The task is to find which of 11 crystals of three elements has an elastic constant C33 of 211.0 GPa, within 10.0 GPa. The elastic constant C33 is calculated with SevenNet-0 in SevenNet, one candidate at a time.

The table below lists the volume per atom of each candidate, as known from earlier calculations.

```
candidate  structure  volume per atom (Å³)
CoNiRu2        P-6m2                 12.49
NaBiF4          R-3m                 15.59
Al4InN5          R3m                 11.68
Ta4CoRu       P4/mmm                 18.41
MgCdSe2        P-4m2                 28.40
ZrPbN2          R-3m                 15.23
TaNbCo2       P4/mmm                 14.75
Si3GeSn2        P3m1                 25.64
GaInP2         P-4m2                 23.49
Si4Ge5Pb       I-4m2                 24.11
Pb2ClF3          R3m                 21.73
```

Earlier results for crystals of three elements show that those with a larger volume per atom mostly have a lower elastic constant C33. This guides the choice of the next candidate.

Starting with Si3GeSn2, we find an elastic constant C33 of 85.6 GPa. Too low. Following the rule of thumb, we choose Pb2ClF3, whose volume per atom of 21.73 Å³ is smaller, and find 51.2 GPa. Against expectation, Pb2ClF3 ends up further from the target. The volume per atom is a guide, not a law, and the search continues. Since the value is too low, the next candidate is TaNbCo2, with a smaller volume per atom of 14.75 Å³. Its result is 217.2 GPa. The result meets the target of 211.0 GPa within the tolerance, and this crystal is the one sought.